Task: among 8 crystals that contain indium, identify one whose mean nearest-neighbour distance is 2.585 Å to within 0.020 Å. The mean nearest-neighbour distance is obtained with WC calculations in SIESTA 5.4.2, one crystal at a time. Known values of mean atomic mass for the candidates:

| candidate | mean atomic mass (u) |
|---|---|
| In4Sb3As (P-4m2) | 112.4 |
| In2Cu2Se3S (C2) | 78.2 |
| Sc4In3N7 (R3m) | 44.5 |
| GaIn3As4 (R3m) | 89.2 |
| AlGa2InAs2N2 (Pm) | 57.4 |
| AlIn3N4 (R3m) | 53.4 |
| GaIn3N4 (R3m) | 58.8 |
| Al3Ga2InAs5P (Cm) | 61.7 |

Earlier results suggest that, for crystals that contain indium, a higher mean atomic mass usually comes with a larger mean nearest-neighbour distance, so we choose accordingly. The first candidate is AlGa2InAs2N2. Its mean nearest-neighbour distance comes out at 2.107 Å. Below target, so the next candidate has a higher mean atomic mass. This is GaIn3As4, at 89.2 u, giving 2.582 Å. This is the crystal we were looking for, so the search ends here.